Our target is a band gap of 1.073 eV, within 0.100 eV, among 10 crystals of three elements. The band gap is calculated one crystal at a time with rSCAN in GPAW 26.7.0. Before these calculations, the crystal structures were relaxed with a different method, PBE.

For each candidate we already know the mean atomic mass, shown in the table below.

```
candidate         structure  mean atomic mass (u)
K2TeCl6               Fm-3m                    46
GaSbN2                 P3m1                    55
Cs2TeCl6              Fm-3m                    67
AuBS2                 I-42d                    68
W2Si3Ge                Amm2                    87
MgZn2O3                  Cm                    34
AlInAs2               P-4m2                    73
SrMg2Bi2              P-3m1                   111
InAuTe2              I4/mcm                   142
RbSnBr3    cubic perovskite                    89
```

For crystals of three elements, earlier results suggest a simple rule: a higher mean atomic mass mostly means a smaller band gap. We follow it here.

The first candidate, Cs2TeCl6, comes out at 2.956 eV.

Since the result is above the target, we pick SrMg2Bi2, with a higher mean atomic mass of 111 u. Result: 1.012 eV.

So this is the crystal we wanted, and the search ends here.